### SiO2 (P1): adjusting biaxial strain in the (001) plane to reach a required minimum direct gap

Problem: determine the biaxial strain in the (001) plane that gives SiO2 (P1) a minimum direct gap of 7.433 eV ± 0.005 eV. Method: HSE06@PBE, as run in GPAW. The structures were not relaxed with the method used here but were obtained earlier with PBEsol. Only the settings -0.75, 0, +0.75 and +1.5 % can be computed.

We begin at 0 %, which yields 7.417 eV. This is too low. One run does not show which direction to take, so a second run is made at −0.75 %, giving 7.444 eV. Results for the neighbouring settings −0.75 % and 0 % enclose the target of 7.433 eV, but no available setting lies within the tolerance. The best result is that of −0.75 %: 7.444 eV. A linear estimate places the target at about −0.44 %.